For RuSi (P2_13), we search for the pressure that gives a shortest interatomic distance of 2.376 Å within 0.001 Å, calculating each setting with r2SCAN in the unnamed plane-wave code. Keep in mind that calculations are available only at -2, -1, 0, 1.8 and 4.2 GPa, so the answer has to be one of these settings.

A first run at 4.2 GPa gives 2.372 Å. So far the result is too low. Recall that pressure usually brings the atoms closer together. Following that, we try 0 GPa next and obtain 2.379 Å. The linear estimate through the last two runs is about 1.8 GPa. At 1.8 GPa, the nearest setting available, the result is 2.376 Å. This is within the tolerance, so the search stops here.